At what biaxial strain in the (0001) plane does the maximum zone-centre phonon frequency without LO shift of La2ScAlO6 (R-3) reach 704.8 cm⁻¹, within 3.0 cm⁻¹? We answer this with PBEsol calculations in VASP 6.6.1. Pick from -1.6, -0.8, 0, +0.8 and +1.6 %. Those are the only settings we can run.

At 0 %, the first run gives 720.1 cm⁻¹. The result is too high. To see which way to go, we need a second run. At +0.8 % we get 705.8 cm⁻¹. Good, that is within the tolerance. No more runs are needed.